Finding the biaxial strain in the (100) plane that gives CsClO3 (Pmn2_1) a chosen effective electron mass

The question here is at which biaxial strain in the (100) plane the effective electron mass of CsClO3 (Pmn2_1) reaches 1.86 mₑ, within 0.01 mₑ. We answer it with PBE calculations in VASP. Keep in mind that runs are possible only at 0, +1.5, +3 and +4.5 %, and at no other setting.

A first run at 0 % gives 1.61 mₑ. Since the first run sat at one end of the range and its value was already too low, there is only one direction left to go. So we move to +1.5 %, which gives 1.62 mₑ. We moved in the right direction but fell short. The next run is further on, at +3 %, and gives 1.71 mₑ. A straight line through the two most recent points crosses the target at about +5.5 %. Running at the nearest setting, +4.5 %, gives 1.86 mₑ. This is close enough to 1.86 mₑ, and we can stop after four runs.